The task is to find which of 8 crystals with the cubic perovskite structure has a maximum zone-centre phonon frequency without LO shift of 802.22 cm⁻¹, to within 20.00 cm⁻¹. The maximum zone-centre phonon frequency without LO shift is calculated for one candidate at a time with PBEsol in GPAW 26.7.0.

Earlier calculations give the following values of volume per atom for the candidates.

```
candidate  volume per atom (Å³)
HfGeO3                   13.506
KCuH3                     9.856
CsCdCl3                  28.054
HfPbO3                   14.042
TlPbBr3                  39.396
HfSnO3                   13.909
CsMgF3                   14.619
BaTaO3                   13.593
```

In crystals with the cubic perovskite structure, earlier calculations show the maximum zone-centre phonon frequency without LO shift tending to be lower when the volume per atom is larger. Candidates are chosen with this in mind.

The first calculation, for HfSnO3, yields 605.71 cm⁻¹. Next comes KCuH3, chosen for its smaller volume per atom of 9.856 Å³ because the last result was too low, and it yields 1016.05 cm⁻¹. The last two results, joined by a straight line, point to a volume per atom of about 11.968 Å³. HfGeO3, with 13.506 Å³, is the closest remaining candidate and gives 658.27 cm⁻¹. Search closed after three runs. On the results to date and the rule used to guide the search, the required crystal should have a volume per atom between 9.856 Å³ and 13.506 Å³. None of the candidates not yet tried falls within that range. The nearest result was that of HfGeO3, at 658.27 cm⁻¹.